Using HSEsol in the unnamed code, we calculate the band gap of 15 crystals that contain sulfur one after the other until one of them comes within 0.10 eV of 1.58 eV.

From earlier calculations, the mean nearest-neighbour distance of each candidate is already known. The values are listed below.

```
candidate             mean nearest-neighbour distance (Å)
LiGaSeS (I2_12_12_1)                                2.342
ScSbS2 (C2/c)                                       2.551
Zr2S (P6_3/mmc)                                     2.618
Ti2S (P6_3/mmc)                                     2.432
ZnGaCuS3 (Cm)                                       2.266
GaCuS2 (I-42d)                                      2.279
MgCdS2 (P4/mmm)                                     2.648
Ga2Cu2Se3S (C2)                                     2.325
NiS (NiAs type)                                     2.329
PbS (rock salt)                                     2.950
TaS (NiAs type)                                     2.487
NbS (NiAs type)                                     2.490
GaCuSeS (Cc)                                        2.307
ZnGa2CdCu2S6 (P1)                                   2.284
LiAl2AgS4 (I-4)                                     2.305
```

In crystals that contain sulfur, as earlier results show, the band gap mostly decreases as the mean nearest-neighbour distance becomes larger. This served as our guide in the search.

For NiS, the first candidate, the calculated band gap is 0.00 eV. To bring the value up, we take ZnGaCuS3, which has a smaller mean nearest-neighbour distance (2.266 Å). This gives 1.82 eV. A straight-line estimate through the latest two results gives a mean nearest-neighbour distance of about 2.274 Å. Of the candidates not yet calculated, GaCuS2 lies nearest, at 2.279 Å, and yields 2.20 eV. Against expectation, GaCuS2 took us further from the target. The mean nearest-neighbour distance is clearly not the only factor, so we keep searching. Since the value is too high, the next choice is Ga2Cu2Se3S, with a larger mean nearest-neighbour distance of 2.325 Å. Its result is 1.59 eV. Since this crystal meets the target, we stop here.